Among 13 crystals of space group P6/mmm that contain tin, the one with a volume per atom of 20.31 Å³, within 0.10 Å³, is sought. The volume per atom is calculated for one candidate at a time with PET-OMat-S in UPET. The candidates are listed below together with their mean atomic masses, which are known in advance.

| candidate | mean atomic mass (u) |
|---|---|
| LaRu3Sn2 | 113.3 |
| CoSn | 88.8 |
| RhSn | 110.8 |
| FeSn | 87.3 |
| MgMn6Sn6 | 82.0 |
| LaYRu6Sn4 | 109.1 |
| YMn6Ge2Sn4 | 79.9 |
| LuMn6Sn6 | 93.6 |
| LaCu3Sn2 | 94.5 |
| LaYCo6Sn4 | 88.0 |
| HfMn6Sn6 | 93.9 |
| YRu3Sn2 | 104.9 |
| FeNiSn2 | 88.0 |

Among crystals of space group P6/mmm that contain tin, earlier results indicate that the volume per atom is mostly larger where the mean atomic mass is higher. This trend was used in selecting candidates.

The first candidate is RhSn, for which a volume per atom of 20.02 Å³ is obtained. A crystal with a higher mean atomic mass is required because the result lies below the target. LaRu3Sn2, with a mean atomic mass of 113.3 u, is calculated next and gives 20.32 Å³. This crystal is thus the one sought, and no further candidates were calculated. In total, two runs were made.